## Screening crystals that contain potassium by formation energy: a guide for beginners

Suppose we need a crystal with a formation energy of -0.879 eV/atom, within 0.090 eV/atom, and we have 12 crystals that contain potassium to choose from. The formation energy is calculated with MACE-MPA-0 in MACE 0.3.16, one candidate at a time. For each candidate we also know the volume per atom from previous calculations. These values are collected in the following table.

| candidate | volume per atom (Å³) |
|---|---|
| K2PbO3 (Cmcm) | 19.71 |
| KPbCl3 (cubic perovskite) | 37.11 |
| KNaO (half-Heusler) | 19.13 |
| KHf2BiO6 (Amm2) | 14.52 |
| KScTi2O6 (Amm2) | 12.33 |
| K3TaNb2O9 (Cmmm) | 13.26 |
| KRu2S6 (Fd-3m) | 22.25 |
| KCO2 (Pbam) | 15.15 |
| KInS2 (I4/mcm) | 26.80 |
| KTaAl2O6 (P4mm) | 11.89 |
| KNaPd4O6 (R3m) | 16.58 |
| KYZr2O6 (P4/mmm) | 14.25 |

Earlier work on crystals that contain potassium shows a trend that helps here, since a larger volume per atom tends to come with a higher formation energy. Following this trend, we can pick the next candidate more sensibly. To get started, we calculate KScTi2O6 and obtain -3.029 eV/atom. That falls short of the target, so we move to a larger volume per atom and calculate KInS2 (26.80 Å³). The result is -0.920 eV/atom. So this is the crystal we were looking for, with a result close enough to -0.879 eV/atom. The search took two runs.